The question is which of 14 films that contain oxygen reaches an electron affinity of 4.44 eV within 0.10 eV. Each candidate gets its own HSE06@PBE calculation in GPAW 26.7.0. I used structures relaxed with PBEsol as input for these calculations.

The band gap of each candidate is known from earlier calculations:

| candidate | crystal structure | film | band gap (eV) |
|---|---|---|---|
| Mg3ZnO4(010) | C2/m | 7.5 Å | 3.0 |
| LiSiNO(100) | Pca2_1 | 13.0 Å | 5.1 |
| CaMgO4(001) | P2_1/c | 7.7 Å | 4.9 |
| Ga2O3(0001) | R-3c | 9.0 Å | 4.6 |
| Na2LiN3O6(010) | Imm2 | 5.1 Å | 4.4 |
| NbNO(100) | I4_1md | 5.9 Å | 2.7 |
| MgSiO3(001) | C2/c | 9.8 Å | 4.9 |
| NbGaO4(100) | C2/m | 17.9 Å | 5.4 |
| MgO(110) | rock salt | 10.4 Å | 3.7 |
| InAgO2(11-20) | R-3m | 9.9 Å | 1.6 |
| TaPO5(100) | – | 10 Å, O at the surface | 4.5 |
| Hf3Se2O4(101) | – | 9 Å, Se at the surface | 2.4 |
| SrZnO2(001) | Pnma | 16.9 Å | 3.7 |
| SrMoSnO6(11-20) | P312 | 10.7 Å | 3.5 |

The choice is guided by earlier results for films that contain oxygen, where a larger band gap has mostly come with a smaller electron affinity. My first calculation is for SrZnO2(001). The result is 3.02 eV. The value falls short, so the next candidate is Hf3Se2O4(101), with the smaller band gap of 2.4 eV. I get 3.90 eV. Going by a straight line through the last two results, the target lies near a band gap of 1.6 eV. The closest remaining candidate is InAgO2(11-20), at 1.6 eV, which gives 4.51 eV. This crystal meets the target within the tolerance, and I stopped after three runs.